The aim of this search is to find the pressure at which the density of FeNi4Ru3 (R-3m) reaches 10.375 g/cm³, within 0.020 g/cm³. Each run is a PBE calculation in VASP 6.6.1. Calculations are possible at 0, 2.5, 5 and 7.5 GPa. Settings in between these values are not covered.

The first run, at 5 GPa, gives 10.285 g/cm³.

The next setting follows from the fact that pressure raises the density. Since the value so far is too low, the run is made at 7.5 GPa, and the result is 10.389 g/cm³.

With this result inside the tolerance, the workflow stops, having used two runs in total.